**The mean nearest-neighbour distance across crystals that contain copper and how to locate a target value**

Which of these 9 crystals that contain copper has a mean nearest-neighbour distance of 2.49 Å, within 0.03 Å? We calculate the mean nearest-neighbour distance with MACE-MPA-0 in MACE 0.3.16, one candidate at a time.

For every candidate we already know the mean atomic mass, as the following table shows.

| candidate | mean atomic mass (u) |
|---|---|
| TiAl3Cu (P3m1) | 38.5 |
| Cu4SiSnTe6 (Cm) | 97.2 |
| GaIn3Cu4O8 (P-3m1) | 49.8 |
| NaCu4S2O2 (P3m1) | 41.5 |
| NiCu3Ru (I4mm) | 70.1 |
| NbCu6Mo (P4/mmm) | 71.3 |
| Co4CuRu (C2/m) | 66.7 |
| MgTiCu2O4 (C2/m) | 32.9 |
| Al2Ni2Cu (P3m1) | 47.0 |

The search is guided by a trend seen in earlier results for crystals that contain copper, where a higher mean atomic mass mostly goes with a larger mean nearest-neighbour distance.

Our first calculation is for NaCu4S2O2, with a result of 2.08 Å. Since we are below the target, we move to a higher mean atomic mass. The candidate is NiCu3Ru (70.1 u), and it gives 2.53 Å. A linear estimate from the last two results points to a mean atomic mass near 67.6 u. The closest remaining candidate is Co4CuRu (66.7 u), which gives 2.51 Å. This crystal meets the target of 2.49 Å within the tolerance, so it is the one we were looking for. The search took three runs.